Calculations with MACE-MPA-0 in MACE are carried out on 8 crystals that contain copper, one at a time, to find one with a density of 7.41 g/cm³, within 0.08 g/cm³.

Each candidate is listed below together with its mean atomic mass, which is already known.

| candidate | structure | mean atomic mass (u) |
|---|---|---|
| CuSn3O4 | P4/mmm | 60 |
| In2CuSbSe2 | I-4m2 | 95 |
| CuRh2Se4 | spinel | 84 |
| ZnCuRh4O8 | F-43m | 48 |
| Cu4AgPt | Pm | 93 |
| Al3CoCu3 | Imm2 | 47 |
| TiAlCu | I4mm | 46 |
| CaMgCuS3 | P-6 | 37 |

Earlier results for crystals that contain copper show that those with a higher mean atomic mass mostly have a higher density. This relation is used to guide the choice of candidates. The search begins with TiAlCu. Its density is calculated to be 5.32 g/cm³. Being below the target, this result points to a crystal with a higher mean atomic mass. CuSn3O4, whose mean atomic mass is 60 u, gives 5.47 g/cm³. Since the result falls short of the target, the next candidate should have a higher mean atomic mass. CuRh2Se4, at 84 u, is selected and yields 6.86 g/cm³. From the last two results, a linear estimate indicates a mean atomic mass of approximately 93 u. The next candidate is therefore Cu4AgPt (93 u), with the result 11.29 g/cm³. No candidate remains to be evaluated within the expected interval. The results obtained and the selection rule place the mean atomic mass of the wanted crystal between 84 u and 93 u, and no untried candidate lies there. The nearest value found was 6.86 g/cm³, for CuRh2Se4.